We searched for the biaxial strain in the (010) plane that gave ZnCd2C3N6 (C2/m) a density of 4.527 g/cm³, within 0.007 g/cm³. The calculations used r2SCAN in the unnamed code. The available settings were -1, 0, +1 and +2 %. No others could be used.

At 0 %, the first run gave 4.622 g/cm³. So far the result was too high. It is known that stretching a crystal usually lowers its density. That pointed to +1 % as the next setting. The run gave 4.578 g/cm³.

The linear estimate from the last two runs was about +2.2 %. The nearest setting we could use was +2 %. There the value was 4.531 g/cm³. That met the tolerance. The search was over after three runs.